Which strain along [0001] under uniaxial stress gives AlCuAg (P3m1) a density of 7.183 g/cm³, allowing 0.007 g/cm³? The answer comes from calculations with EAM, run in LAMMPS 22 Jul 2025. Runs can only be done at -2.4, -1.2, 0, +1.2 and +2.4 %. Nothing in between is available.

We start at 0 % and obtain 7.148 g/cm³. So far the result is too low. It is known that stretching a crystal usually lowers its density. This points to −1.2 % as the next setting, and it gives 7.180 g/cm³. This meets the tolerance, which ends the search after two runs.